Screening crystals that contain indium for a target mean nearest-neighbour distance

This search goes through 8 crystals that contain indium to find one with a mean nearest-neighbour distance of 2.136 Å within 0.020 Å. The calculations use PET-OMAD-S in UPET, one crystal at a time.

To guide the choice, the table below gives the known mean atomic mass of every candidate.

```
candidate	structure	mean atomic mass (u)
Sr2VInS6	Pmm2	53.3
Hf3InN4	Pm-3m	88.3
Ga2In4Sb5As	P3m1	106.9
LiInSe2	I4/mcm	69.9
InSiB	P6_3/mmc	51.2
Ga2In3BN6	Amm2	48.2
Al3GaInSb5	Cm	87.4
AlIn5As2N4	Cm	67.2
```

In earlier results for crystals that contain indium, crystals with a higher mean atomic mass were mostly found to have a larger mean nearest-neighbour distance. This is taken into account when selecting the next candidate. For Ga2In3BN6, the first crystal calculated, the result is 1.948 Å. Since the value is too low, the next candidate is AlIn5As2N4, with a higher mean atomic mass of 67.2 u. Its result is 2.147 Å. This is within the tolerance: AlIn5As2N4 has a value of 2.147 Å.